**Target density of states near the Fermi level: a search through crystals that contain niobium**

Of 11 crystals that contain niobium, one was sought with a density of states near the Fermi level of 1.059 states/eV per atom, within 0.030 states/eV per atom. The density of states near the Fermi level was calculated candidate by candidate, using r2SCAN in the unnamed plane-wave code. The table below records the volume per atom of the candidates, taken from earlier calculations.

\begin{tabular}{lr}
\hline
candidate & volume per atom (Å³) \\
\hline
Nb2Cr3Mo (R-3m) & 14.62 \\
TiNbMo2 (Heusler) & 16.18 \\
Ta2Nb2CN3 (P3m1) & 11.03 \\
TaNb2P3 (Immm) & 16.26 \\
Hf2TiNbC4 (C2/m) & 11.58 \\
NbAl2Ir (P4/mmm) & 15.21 \\
Nb4C3 (R-3m) & 12.51 \\
TiNb2Al (P4/mmm) & 17.04 \\
Ti2NbPt (Heusler) & 15.87 \\
HfTaNb2C4 (P4/mmm) & 11.48 \\
Ti2NbC3 (P-3m1) & 10.52 \\
\hline
\end{tabular}

The next candidate was chosen using earlier results for crystals that contain niobium, in which a larger volume per atom mostly came with a higher density of states near the Fermi level.

A first calculation on Nb4C3 gave a density of states near the Fermi level of 0.377 states/eV per atom.

To bring the value up toward the target, a larger volume per atom was tried: TiNb2Al, at 17.04 Å³, which gave 1.040 states/eV per atom.

The value fell within the tolerance, so the search ended with this crystal.